**Tuning the elastic constant C11 of MgO (rock salt) by pressure**

The target is an elastic constant C11 of 325 GPa for MgO (rock salt), with an accepted deviation of 3 GPa. The required pressure is found from a series of PBEsol calculations in Quantum ESPRESSO. No setting other than 0, 1.5, 3 and 4.5 GPa can be used in a run.

The first run is made at 0 GPa and gives 292 GPa. The first run was made at the extreme setting of the range, and the value obtained there was too low. Only settings on one side remain, so 3 GPa is run next. It gives 319 GPa. Since the last change brought the value closer but not yet to the target, a run at 4.5 GPa, beyond the previous setting, is carried out and yields 332 GPa. The target of 325 GPa is bracketed by the results for 3 GPa and 4.5 GPa, two adjacent settings, and no further setting can be tried. Since neither result is within the tolerance, the search is ended without a match. The closest result, 319 GPa, belongs to 3 GPa. Interpolating linearly gives about 3.7 GPa for the target.

The runs are summarized in the following table in chronological order.

```
pressure (GPa)  C11 (GPa)
0                     292
3                     319
4.5                   332
```